Tuning the volume per atom of Au5Sn (R32) by pressure

For Au5Sn (R32), the question is which pressure gives a volume per atom of 17.4 Å³, with a tolerance of 0.1 Å³. The runs use r2SCAN+rVV10 in the unnamed plane-wave code. Calculations are available only at 0, 5, 10, 15 and 20 GPa.

The search begins at 0 GPa, which gives 18.1 Å³. The value found up to this point is too high. Pressure lowers the volume per atom, so the search moves to 5 GPa, where the result is 17.5 Å³. Since the value is now within the tolerance, no further runs are needed. The search took two runs in all.